Calculations with MACE-MPA-0 in MACE are run on one candidate at a time to find which of 15 crystals of space group C2/m has a shear modulus of 192.19 GPa, within 6.00 GPa. Below is the volume per atom of each candidate, taken from earlier calculations.

| candidate | volume per atom (Å³) |
|---|---|
| TiNb3O8 | 11.90 |
| LaTaGe2O6 | 15.09 |
| Ta3Nb4C7 | 11.34 |
| Al3CoNiPt | 12.84 |
| Ge4Te2SeS | 24.11 |
| Sr2HfRuO6 | 13.27 |
| Ta2NbAlCo8 | 12.41 |
| MnFeNi2 | 11.44 |
| TaNb4C5 | 11.38 |
| Fe2CoNi4Pd | 11.89 |
| Zr3Hf2O10 | 11.22 |
| TiNbN2 | 10.20 |
| LiAg3Rh2O6 | 12.87 |
| Cr2NiTe4 | 22.99 |
| Co4Pd | 11.96 |

Earlier results suggest that, within crystals of space group C2/m, the shear modulus is mostly lower where the volume per atom is larger. This informs the next choice.

Candidate one is Ge4Te2SeS: 32.54 GPa.

That is too low. The next candidate has a smaller volume per atom: Ta3Nb4C7 (11.34 Å³), which gives 195.45 GPa.

That matches the target of 192.19 GPa within the tolerance, so this is the crystal looked for, found after two runs.